Among 10 crystals of four elements, a crystal with a maximum zone-centre phonon frequency without LO shift of 151.46 cm⁻¹ within 20.00 cm⁻¹ is sought. The maximum zone-centre phonon frequency without LO shift is obtained for one candidate after another from PBEsol calculations in the unnamed plane-wave code.

For each candidate, the volume per atom is already known from previous calculations and is listed below.

| candidate | volume per atom (Å³) |
|---|---|
| CaZnBiF (P4/nmm) | 20.4 |
| Ba2SnPbO6 (I4/m) | 14.8 |
| CdCu2GeTe4 (I-42m) | 27.9 |
| MgZnHgO3 (P3m1) | 13.4 |
| MnCoC2O6 (R-3) | 9.5 |
| ZrNbGe2O6 (Pmm2) | 13.4 |
| InAu4Sn2Sb (I4/mmm) | 22.5 |
| HfTi2N2O (I4mm) | 10.2 |
| TlBAsP (R3m) | 19.7 |
| TiNbRuMo (F-43m) | 15.2 |

Within crystals of four elements, earlier results show a lower maximum zone-centre phonon frequency without LO shift for most of those with a larger volume per atom. This serves as a guide in choosing among the candidates. The initial candidate is MgZnHgO3, which gives 574.75 cm⁻¹. Since the result exceeds the target, the next candidate should have a larger volume per atom. This is CaZnBiF (20.4 Å³), which gives 248.15 cm⁻¹. From a straight line through the previous two results, the target should lie at a volume per atom of about 22.5 Å³. The nearest remaining crystal, InAu4Sn2Sb at 22.5 Å³, gives 143.55 cm⁻¹. This crystal meets the target of 151.46 cm⁻¹ within the tolerance and is the one sought.